## Searching crystals of three elements for a target mean nearest-neighbour distance

We look for a crystal with a mean nearest-neighbour distance of 1.909 Å, give or take 0.030 Å, among 12 crystals of three elements. Each candidate is calculated in turn with PET-OMAD-S in UPET 0.3.1.

We start from the known mean atomic mass of each candidate, listed here.

```
candidate,mean atomic mass (u)
Ta2VN3 (P-6),76
VW3Si4 (Pmm2),89
AlGaO3 (R32),29
MgSiAs2 (Pna2_1),51
In5CuSe8 (F-43m),91
Cu5AgSn6 (P-3m1),95
TaNbN (Cm),96
GeSiC2 (P-4m2),31
LaCu2Si2 (Fmmm),64
InAgI2 (I4/mcm),119
GaInS2 (P4/mmm),62
ZrNbN2 (Pmm2),53
```

To choose among the candidates, we relied on a trend seen in earlier results for crystals of three elements: a higher mean atomic mass mostly comes with a larger mean nearest-neighbour distance.

1. The search begins with MgSiAs2. Its mean nearest-neighbour distance is 2.411 Å.
2. Too high, so we move to a lower mean atomic mass. The candidate AlGaO3 has 29 u and gives 1.898 Å.

This crystal therefore meets the requirement, which completes the search after two runs.